### Finding among crystals of space group R3m that contain chlorine a crystal with a given elastic constant C12

To find which of 9 crystals of space group R3m that contain chlorine reaches an elastic constant C12 of 29.3 GPa within 2.0 GPa, the candidates are calculated in turn with PET-OMat-S+D3(BJ) in UPET 0.3.1.

The table below lists the mean nearest-neighbour distance of each candidate, taken from earlier calculations.

| candidate | mean nearest-neighbour distance (Å) |
|---|---|
| Hf2BrN2Cl | 2.3430 |
| Zr2BrN2Cl | 2.3614 |
| Zn2NCl | 2.0532 |
| LiYNCl | 2.3698 |
| NaAgCl2 | 2.5989 |
| NiICl | 2.5256 |
| Ti2BrN2Cl | 2.2258 |
| Mg2PCl | 2.4532 |
| Mg2AsCl | 2.5282 |

In earlier results for crystals of space group R3m that contain chlorine, the elastic constant C12 mostly falls as the mean nearest-neighbour distance rises, so that a larger mean nearest-neighbour distance goes with a lower elastic constant C12. The candidates are chosen accordingly.

1. For the first candidate, Hf2BrN2Cl, the calculation gives 84.2 GPa.
2. The result is above the target. The search therefore moves to a crystal with a larger mean nearest-neighbour distance, NaAgCl2 (2.5989 Å), which gives 29.7 GPa.

With this result inside the tolerance, the crystal is identified, and the workflow stops after two runs.